Here we search for the volume per atom that brings the pressure of Hf (Pm-3m) to 2.8 GPa within 0.5 GPa, using RPBE in VASP. Our choice is restricted to 24.624, 25.65, 27.702 and 28.728 Å³, because these are the only settings at which a run can be done.

We start at 25.65 Å³ and obtain -0.2 GPa.

So far the result is too low. We know that a smaller volume means a higher pressure, and this tells us which side to move to. The next setting is 24.624 Å³, and it gives 2.8 GPa. This matches the target of 2.8 GPa within the tolerance, so the search stops after two runs.